**Biaxial strain in the (001) plane and the volume per atom of ZrTi2MoC4 (C2/m)**

For ZrTi2MoC4 (C2/m), the biaxial strain in the (001) plane is sought that gives a volume per atom of 10.928 Å³ to within 0.020 Å³. Each setting is evaluated with r2SCAN in VASP. Calculations are available only at 0, +0.75, +1.5 and +2.25 %, so the question can be answered only for these settings.

At 0 %, the initial calculation yields 10.873 Å³.

As the result is too low and stretching a crystal usually gives it more volume, the search moves to +0.75 %. That run gives 10.994 Å³.

The target 10.928 Å³ falls between the results for 0 % and +0.75 %, which are adjacent settings. Both miss the tolerance. Closest: 0 %, at 10.873 Å³. A straight line between the two results crosses the target near +0.34 %.